Finding the number of layers that gives NbSe2 (R3m) the wanted work function

Using VASP with optB86b-vdW, I searched for the number of layers at which the work function of NbSe2 (R3m) comes to 5.771 eV, within 0.005 eV. The crystal structures were relaxed with PBE+D3(BJ) beforehand. The runs are limited to the following settings: 1, 2, 3 and 4 layers.

Run 1 at 1 layer comes out at 5.672 eV. The value from the first run is too low, and that run used the end setting of the range. So the only settings worth trying are on the opposite side. With 2 layers the result is 5.732 eV. Good direction, too small a step. At 3 layers the result is 5.755 eV. Right direction, not far enough yet. Going on to 4 layers gives 5.770 eV. That meets the target of 5.771 eV within the tolerance. The search is finished.

A summary of each run follows, listed in the order it was done.

| layers | work function (eV) |
|---|---|
| 1 | 5.672 |
| 2 | 5.732 |
| 3 | 5.755 |
| 4 | 5.770 |